Searching crystals of two elements for a target minimum direct gap

The target is a minimum direct gap of 2.15 eV, with a tolerance of 0.20 eV, among 14 crystals of two elements. Each candidate is calculated in turn with PBE0@PBE in GPAW. The geometries come from an earlier relaxation with LDA. Known values of mean atomic mass for all candidates are listed here.

```
candidate,structure,mean atomic mass (u)
BP,wurtzite,21
InP,wurtzite,73
Ta2O5,Pmmn,63
MgO,zinc blende,20
In2O3,R-3c,56
GaN,zinc blende,42
Ge3N4,P31c,39
Ta2O5,I4/mmm,63
CaF2,fluorite,26
Ga2O3,R-3c,37
SiC,R-3m,20
ZnTe,wurtzite,96
InP,zinc blende,73
Y2O3,P-3m1,45
```

Guided by earlier results for crystals of two elements, the search assumes that a higher mean atomic mass mostly means a smaller minimum direct gap.

The first candidate is SiC, and its minimum direct gap comes out as 3.27 eV. With the result too high, Ga2O3 follows, having a higher mean atomic mass of 37 u. It gives 5.68 eV. The result for Ga2O3 moved away from the target, against the rule of thumb, so mean atomic mass is not all that counts. The search goes on. With the result too high, InP (wurtzite) follows, having a higher mean atomic mass of 73 u. It gives 2.26 eV. This is the crystal that was looked for, so the search ends here.